Using r2SCAN in VASP, I calculate the effective hole mass of one candidate at a time, looking among 12 crystals that contain phosphorus for a value of 0.283 mₑ within 0.040 mₑ. Known minimum direct gaps from earlier calculations, one per candidate:

| candidate | structure | minimum direct gap (eV) |
|---|---|---|
| Ga7As3P4 | R3m | 1.4 |
| Al3SbAsP | Cm | 1.2 |
| CdP4 | P4_12_12 | 1.4 |
| CdP2 | P2_1/c | 0.7 |
| Ba3AsPO8 | R3m | 5.4 |
| Ga5As4P | Imm2 | 1.2 |
| BeAl2P2S | P-6m2 | 1.4 |
| Ca8Bi3PO2 | Amm2 | 1.6 |
| AlGa2As2P | Pm | 1.7 |
| Ca2Mg4Bi3P | P3m1 | 1.0 |
| In6AsP5 | C222 | 0.9 |
| NbRuP | half-Heusler | 1.8 |

Within crystals that contain phosphorus, earlier results link a larger minimum direct gap to a larger effective hole mass in most cases. I let this steer the search.

My first run is for NbRuP. The effective hole mass is 0.597 mₑ.

The result is above the target. Next is Al3SbAsP, whose minimum direct gap is smaller at 1.2 eV. It gives 0.273 mₑ.

That puts it within the tolerance of the target, so this is the crystal sought, found after two runs.